Biaxial strain in the (0001) plane required for a given mean nearest-neighbour distance of Li2TaAsO6 (R3)

The objective is a mean nearest-neighbour distance of 1.885 Å for Li2TaAsO6 (R3), to within 0.002 Å, by adjusting the biaxial strain in the (0001) plane. Each run is a PBE calculation in the unnamed plane-wave code. Calculations are available only at the following settings: -1.2, 0, +1.2 and +2.4 %.

The search begins at 0 %, which gives 1.896 Å. With the result too high, the next setting is chosen on the side indicated by physics: stretching a crystal usually moves its atoms apart. The run at -1.2 % returns 1.886 Å. The result is close enough to the target, and the search stops after two runs.